# Which of the crystals that contain indium has the wanted elastic constant C13?

Using revPBE+D3(BJ) in CP2K, we calculate the elastic constant C13 of 8 crystals that contain indium one at a time until one reaches 38.5 GPa, within 3.0 GPa. We already know the volume per atom of each candidate from previous calculations. The values are as follows.

\begin{tabular}{lrr}
\hline
candidate & structure & volume per atom (Å³) \\
\hline
InAlSb2 & P-4m2 & 31.331 \\
AlIn2As3 & P3m1 & 26.067 \\
AlIn2Sb3 & P3m1 & 32.451 \\
In2SbP & R3m & 29.915 \\
InN & wurtzite & 15.885 \\
AlInO3 & R32 & 10.720 \\
InSe & P6\_3/mmc & 29.020 \\
InTe & P6\_3/mmc & 34.916 \\
\hline
\end{tabular}

The choice follows a trend seen in earlier results for crystals that contain indium. Those with a larger volume per atom mostly have a lower elastic constant C13.

First we calculate AlInO3, which gives an elastic constant C13 of 111.7 GPa. The value is too high. Next comes InSe, whose volume per atom of 29.020 Å³ is larger, and it gives 16.3 GPa. The last two results, on a straight line, place the target at a volume per atom near 24.762 Å³. AlIn2As3 lies closest with 26.067 Å³ and gives 35.7 GPa. The result lies within the tolerance of the target, which makes this the crystal we seek.